# Biaxial strain in the (100) plane as a control on the mean nearest-neighbour distance of ZrTiSe4 (P2/m)

We sought the biaxial strain in the (100) plane at which the mean nearest-neighbour distance of ZrTiSe4 (P2/m) reached 2.578 Å to within 0.001 Å, using PBE+D3(BJ) calculations in VASP 6.6.1. Only the settings -1.2, 0, +1.2 and +2.4 % were accessible to the calculations.

A first run at 0 % gave 2.586 Å. So far the value had been too high. As stretching a crystal usually moves its atoms apart, the search continued at -1.2 %, where the result was 2.578 Å. It was within the tolerance, so the search stopped there.